You want to know which of 8 crystals of space group I-42d comes to a band gap of 1.13 eV, give or take 0.07 eV. I work through them one at a time with HSE06 in the unnamed code. For the structures, I rely on relaxations done with r2SCAN before the present calculations.

I start from the known mean atomic mass of the candidates, listed here.

```
candidate	mean atomic mass (u)
ZnSnP2	61.5
SiSn3	96.1
Sn3Bi	141.3
ZnSnN2	53.0
ZnSiSb2	84.2
InSn3	117.7
GeSn3	107.2
ZnSiAs2	60.8
```

Among crystals of space group I-42d, a higher mean atomic mass mostly goes with a smaller band gap, according to earlier results. That guides which candidate I try. The first candidate is Sn3Bi, with a band gap of 0.00 eV. Since the result lies below the target, I pick SiSn3, whose mean atomic mass is lower at 96.1 u. It gives 0.00 eV. That is too low, so I take a crystal with a lower mean atomic mass next: ZnSnN2, whose mean atomic mass is 53.0 u. It gives 1.18 eV. This lies within the tolerance, so the search ends with this crystal after three runs.